# Finding the biaxial strain in the (0001) plane at which BaLiAs (P-6m2) reaches a target minimum optical phonon frequency

At what biaxial strain in the (0001) plane is the minimum optical phonon frequency of BaLiAs (P-6m2) 48.6 cm⁻¹, to within 0.9 cm⁻¹? We find out with SevenNet-l3i5 calculations in SevenNet 0.13.0. Runs are possible only at -2.4, -1.2, 0, +1.2 and +2.4 %.

We start at 0 % and get 58.7 cm⁻¹. The value lies above the target, and a single point gives no direction. We therefore try −1.2 % and get 63.3 cm⁻¹. A linear estimate places the target at about +2.6 %. Since +2.4 % is the nearest available setting, the next run uses it and gives 48.5 cm⁻¹. With this result inside the tolerance, the search ends. It takes three runs in all.